The goal is a crystal with a change in volume per atom of -2.0 %, within 0.3 %. The candidates are 8 point defects in crystals that contain nitrogen. We compute them one after another with SCAN in GPAW. The following table lists the distance to the site's neighbours of every candidate from earlier calculations.

\begin{tabular}{lrrr}
\hline
candidate & crystal structure & defect & mean distance to neighbours (Å) \\
\hline
Al2GaN3 & P3m1 & Hg-doped, cell of 24 atoms & 2.19 \\
GaInN2 & Pmn2\_1 & 25\% S & 2.44 \\
Sc2Al3GaN6 & Amm2 & 16.7\% C & 2.14 \\
Ga3AlN4 & P-43m & 16.7\% Sn & 2.08 \\
GaN & rock salt & 12.5\% Co & 2.07 \\
AlGa2N3 & I-4m2 & Sn-doped, cell of 30 atoms & 2.10 \\
Ga2PN & P3m1 & 25\% Si & 1.74 \\
CdGeN2 & P3m1 & 25\% C & 1.88 \\
\hline
\end{tabular}

Earlier results for point defects in crystals that contain nitrogen show that a larger distance to the site's neighbours mostly goes with a larger change in volume per atom. This trend guides the choice of candidates.

We compute CdGeN2 with 25% C first and obtain 0.6 %. Since the value is above the target, we try Ga2PN with 25% Si, with a smaller distance to the site's neighbours of 1.74 Å. This gives -1.9 %. With this result inside the tolerance, the search identifies this crystal and stops.